**Selection of a crystal with a target maximum atomic spin moment from crystals that contain platinum**

The question addressed here is which of 9 crystals that contain platinum has a maximum atomic spin moment of 0.764 μB, within 0.090 μB. The maximum atomic spin moment is calculated with WC in Quantum ESPRESSO, one candidate at a time. The crystal structures used here had previously been relaxed with PBEsol.

The table below gives, for each candidate, the density of states near the Fermi level from earlier calculations.

| candidate | DOS within 0.2 eV of the Fermi level (states/eV per atom) |
|---|---|
| CoPtRhRu (P4mm) | 1.19 |
| Fe2NiPt (Cmmm) | 0.61 |
| CoCuPtRu (P4mm) | 0.90 |
| Fe2PdPt (Cmmm) | 0.64 |
| CoCu4Pt (R-3m) | 1.15 |
| Fe5Pd4Pt (P4/mmm) | 0.63 |
| Fe5Co4Pt (P4/mmm) | 0.71 |
| Ni3Pt (Cmmm) | 1.62 |
| Fe3Pt (Cu3Au type) | 1.10 |

For crystals that contain platinum, earlier results indicate that the maximum atomic spin moment is mostly smaller where the density of states near the Fermi level is higher. The choice of the next candidate follows this.

For Fe5Co4Pt, the first candidate, the calculated maximum atomic spin moment is 2.833 μB. The result lies above the target. Moving to a higher density of states near the Fermi level, the next candidate is CoPtRhRu, at 1.19 states/eV per atom, and it gives 1.453 μB. This is too high, so a crystal with a higher density of states near the Fermi level is taken next: Ni3Pt, whose density of states near the Fermi level is 1.62 states/eV per atom. It gives 0.761 μB. This crystal is therefore the one sought, and the search ends.